Which of 8 crystals that contain sulfur has a maximum zone-centre phonon frequency without LO shift of 225 cm⁻¹, within 8 cm⁻¹? The maximum zone-centre phonon frequency without LO shift is calculated for one candidate at a time, with PBE in CP2K. The mean nearest-neighbour distance of every candidate is known from earlier calculations. We list them below.

| candidate | mean nearest-neighbour distance (Å) |
|---|---|
| Y2CuS4 (I4/mmm) | 2.4600 |
| Nb2S5 (Cmmm) | 2.3938 |
| CdHgS2 (R3m) | 2.5827 |
| HfCu2HgS4 (I-42m) | 2.3805 |
| KLaTeS (R3m) | 3.1296 |
| CaTiSO2 (P4/mmm) | 2.2158 |
| TeS3 (Im-3m) | 2.7721 |
| ScCu2PS2 (I4/mmm) | 2.4325 |

For crystals that contain sulfur, earlier results link the mean nearest-neighbour distance and the maximum zone-centre phonon frequency without LO shift. A larger mean nearest-neighbour distance mostly means a lower maximum zone-centre phonon frequency without LO shift. The choice of candidates follows this rule.

We start with Nb2S5, which gives 382 cm⁻¹.

The value exceeds the target. TeS3, whose mean nearest-neighbour distance is larger at 2.7721 Å, is calculated next. It gives 229 cm⁻¹.

The result is close enough to the target of 225 cm⁻¹. This crystal is the answer, found after two runs.